This search looks for the biaxial strain in the (0001) plane that gives TaNbN2 (P-6) a density of 11.214 g/cm³. The tolerance is 0.009 g/cm³. Each run uses MACE-MPA-0 in MACE. The search is limited to -1.5, -1, -0.5 and 0 %. Runs cannot be made at any other setting.

The first run is at 0 %. It gives 11.039 g/cm³.

So far the result is too low. Since stretching a crystal usually lowers its density, the search moves to −1 %. That run gives 11.157 g/cm³.

A straight line through the last two runs reaches the target at about −1.48 %. The nearest available setting is −1.5 %. It gives 11.216 g/cm³.

That is close enough to 11.214 g/cm³. No further runs are needed.